## Finding a suitable minimum direct gap among crystals of space group Cm

The task was to find which of 12 crystals of space group Cm had a minimum direct gap of 2.096 eV, within 0.100 eV. The minimum direct gap was calculated with PBE in CP2K for one candidate at a time.

Before the search, the volume per atom of each candidate was collected from earlier calculations:

```
candidate   volume per atom (Å³)
Al2InSb2As                  29.8
Ge3TeSeS                    24.9
Zn3CdO4                     13.5
Al2GaInN4                   12.3
ZnSn5O6                     19.5
ScGaO3                      12.2
Ti4SN4O                     17.1
Sc2Sn2Se5                   26.8
YSc3InN5                    12.5
GaAl3N4                     10.9
La4S5O                      26.0
B4PN3                        7.4
```

The choice was guided by earlier results for crystals of space group Cm, in which a larger volume per atom was mostly found together with a smaller minimum direct gap.

1. The search began with Zn3CdO4. Its minimum direct gap came out as 0.321 eV.
2. Since the result was below the target, I moved to a smaller volume per atom and took B4PN3 (7.4 Å³). This gave 2.148 eV.

This identified the crystal that had been sought, so no more candidates were checked.